Among 16 crystals that contain titanium, one is sought whose density of states near the Fermi level equals 0.59 states/eV per atom to within 0.04 states/eV per atom. Candidates are calculated one by one with SCAN in GPAW 26.7.0. The crystal structures were relaxed beforehand with r2SCAN. The table gives the known mean atomic mass for every candidate.

| candidate | mean atomic mass (u) |
|---|---|
| TiCd (P4/nmm) | 80.14 |
| ZrTiN2 (P-6m2) | 41.78 |
| HfTi5Si4 (P4/m) | 53.02 |
| TiGe2 (Fddd) | 64.38 |
| TiPd (CsCl type) | 77.14 |
| La3TiO6 (P-62m) | 56.06 |
| ZrHfTiN3 (P3m1) | 59.93 |
| Hf2TiMoSi4 (Pmmm) | 76.64 |
| TiVSi4 (F222) | 35.19 |
| Ti3Pd3Si2Ge (P-62m) | 65.74 |
| TiTaAlRu (P4mm) | 89.22 |
| TiSb (zinc blende) | 84.81 |
| Ti3Al5 (Pmmm) | 34.81 |
| ZrTiSi (R3m) | 55.73 |
| Ti2SiGe3 (C2) | 56.95 |
| HfTi3Si4 (Pmmm) | 54.30 |

Earlier results for crystals that contain titanium show that those with a higher mean atomic mass mostly have a higher density of states near the Fermi level. This guides the choice.

1. TiTaAlRu is calculated first and gives a density of states near the Fermi level of 1.07 states/eV per atom.
2. Since the value is too high, the search moves to a lower mean atomic mass. TiGe2, with 64.38 u, gives 0.34 states/eV per atom.
3. Joining the last two results by a straight line gives a mean atomic mass of about 72.89 u for the target. Hf2TiMoSi4, whose mean atomic mass is 76.64 u, is the nearest remaining choice and gives 0.53 states/eV per atom.
4. The last two results, taken on a straight line, point to a mean atomic mass near 80.51 u. The next candidate is therefore TiCd, at 80.14 u, which gives 0.58 states/eV per atom.

The target was 0.59 states/eV per atom. This crystal meets it within the tolerance, so the search stops here.